The aim is to find, among 12 palladium vacancies, a crystal with a defect formation energy of 0.77 eV, to within 0.05 eV. Each candidate is calculated in turn with r2SCAN in the unnamed code.

Earlier calculations supply the following outward shifts of the neighbours for the candidates.

| candidate | crystal structure | defect | mean outward shift of neighbours (Å) |
|---|---|---|---|
| NbCuPd6 | P4/mmm | Pd vacancy (next to 4 Nb and 8 Pd), cell of 31 atoms | -0.06 |
| LaPd2Ge2 | I4/mmm | Pd vacancy, cell of 24 atoms | -0.05 |
| TlPd3 | I4/mmm | Pd vacancy (site 1 of 3), cell of 31 atoms | -0.03 |
| Pd4Mo | R-3m | Pd vacancy (next to 12 Pd), cell of 34 atoms | -0.03 |
| Pd2PtIrSi4 | Pm | Pd vacancy (next to 2 Pd, 2 Pt and 6 Si), cell of 31 atoms | -0.07 |
| PdPt3Si4 | Pm | Pd vacancy, cell of 31 atoms | -0.11 |
| K2PdC2 | P-3m1 | Pd vacancy, cell of 29 atoms | 0.01 |
| CoNi9Pd2 | P4/mmm | Pd vacancy, cell of 47 atoms | -0.07 |
| Cu4Pd | I4/m | Pd vacancy, cell of 29 atoms | -0.06 |
| Hf2Pd | antifluorite | Pd vacancy, cell of 23 atoms | -0.11 |
| BaPd2As2 | I4/mmm | Pd vacancy, cell of 24 atoms | 0.08 |
| TiPd5Si | P4/mmm | Pd vacancy (11-fold site), cell of 27 atoms | -0.04 |

For palladium vacancies, earlier results show outward shift of the neighbours and defect formation energy mostly moving in opposite directions: a larger outward shift of the neighbours usually means a lower defect formation energy. I pick candidates accordingly.

Starting with the Pd vacancy in CoNi9Pd2, I obtain 1.71 eV. Above the target, so the next candidate should have a larger outward shift of the neighbours. The Pd vacancy in K2PdC2, at 0.01 Å, gives 1.56 eV. Too high. I pick the Pd vacancy in BaPd2As2, with a larger outward shift of the neighbours of 0.08 Å, and get 0.80 eV. The Pd vacancy in BaPd2As2 gives 0.80 eV, close enough to 0.77 eV. That took three runs in all.